# Finding the thickness of a film with (11-20) faces that gives VMoN2 (P-6m2) a chosen density of states near the Fermi level

We look for the thickness of a film with (11-20) faces that brings the density of states near the Fermi level of VMoN2 (P-6m2) to 0.56 states/eV per atom within 0.01 states/eV per atom, using PBEsol in SIESTA. The structures come from a prior relaxation with r2SCAN. Runs are possible at 4.2, 5.6, 7 and 8.4 Å, and at no other setting.

We begin with 4.2 Å. The result is 0.75 states/eV per atom. We start at the end of the available settings, and the value comes out too high. The remaining settings all lie on one side, so we take 7 Å next and find 0.57 states/eV per atom. This matches the target 0.56 states/eV per atom within the tolerance, so no further run is needed. The search uses two runs.